Finding the share of Cl replaced by Br at which CsRbPdCl6 (F-43m) reaches a target formation energy

Calculations with PBEsol in GPAW 26.7.0 are used to find the share of Cl replaced by Br at which the formation energy of CsRbPdCl6 (F-43m) equals -1.182 eV/atom to within 0.006 eV/atom. Only the settings 0, 16.7, 50, 83.3 and 100 % were available for the runs.

A first run is made at 0 % and gives -1.280 eV/atom. Because the opening run already used the outermost setting and came out too low, the search could move in one direction only. The next run used 16.7 %, with the result -1.259 eV/atom. From a straight line through the last two points, about 78 % should reach the target. Running at the nearest setting, 83.3 %, gives -1.184 eV/atom. The tolerance is satisfied at this point, which concludes the search.